### Finding a chosen mean nearest-neighbour distance among crystals that contain indium

The aim is to find, among 10 crystals that contain indium, a crystal whose mean nearest-neighbour distance is 2.4939 Å, to within 0.0300 Å. Candidates are calculated one after the other using PBE+D3 in CP2K.

To guide the choice, the mean atomic mass is known for all candidates:

| candidate | mean atomic mass (u) |
|---|---|
| GaInO3 (P6_3/mmc) | 46.51 |
| GaInP2 (P3m1) | 61.62 |
| InSe (P-6m2) | 96.90 |
| GaIn3SbAs3 (Pmm2) | 95.09 |
| Al2InAs2P (Cm) | 58.27 |
| Ga2InBiO6 (R-3) | 55.92 |
| GaIn2AsP2 (Imm2) | 72.71 |
| InSn2 (P2) | 117.41 |
| CuInS2 (R3m) | 60.62 |
| In4Te2SeS (P3m1) | 103.19 |

Earlier results for crystals that contain indium show that those with a higher mean atomic mass mostly have a larger mean nearest-neighbour distance, which helps guide the choice.

A first calculation for CuInS2 yields a mean nearest-neighbour distance of 2.3643 Å. That is too low, so the next candidate has a higher mean atomic mass: GaIn2AsP2, with 72.71 u. It gives 2.5054 Å. That matches 2.4939 Å within the tolerance, so this crystal is the one sought, found after two runs.